We want to know the biaxial strain in the (111) plane at which YN (rock salt) has a density of 5.812 g/cm³, to within 0.007 g/cm³. The runs below were done with BEEF-vdW in VASP. Results can be looked up for the settings -1.5, -1, -0.5 and 0 %, but not for any intermediate setting.

The search begins with a run at 0 %. The result is 5.764 g/cm³.

Given that the value is too low and that stretching a crystal usually lowers its density, the appropriate next setting is -0.5 %. It yields 5.809 g/cm³. This is within the tolerance, so the search stops here.